### Tuning the minimum direct gap of W3MoSe5S3 (P3m1) by varying the strain along [11-20] under uniaxial stress

This section finds the strain along [11-20] under uniaxial stress that gives W3MoSe5S3 (P3m1) a minimum direct gap of 1.336 eV, within 0.007 eV. All runs used PBE+D3(BJ) as implemented in GPAW. Only -3, -2, -1 and 0 % are available as settings for the runs.

At -1 %, the result is 1.293 eV.
The value falls short of the target. A second run at 0 % gives 1.248 eV.
A straight line through the last two runs reaches the target at about -2.0 %. The nearest available setting is -2 %, which gives 1.338 eV.
This lies within the tolerance, which ends the search after three runs.